### Finding the share of Ir replaced by Rh that gives Ir (fcc) a target lattice parameter a

I searched for the share of Ir replaced by Rh at which the lattice parameter a of Ir (fcc) comes to 3.780 Å, with a tolerance of 0.003 Å, running PET-OMAD-S in UPET. For this I'm restricted to runs at 0, 25, 50, 75 and 100 %.

First I tried 0 %. That gives 3.829 Å. With the first run placed at one end of the range of settings and its result too high, all remaining candidates lie on a single side. Among them, 50 % comes next, and it gives 3.804 Å. A straight line through the last two runs reaches the target at about 98 %. The nearest setting I can use is 100 %, which gives 3.778 Å. With 3.778 Å at 100 %, the target of 3.780 Å is met after three runs.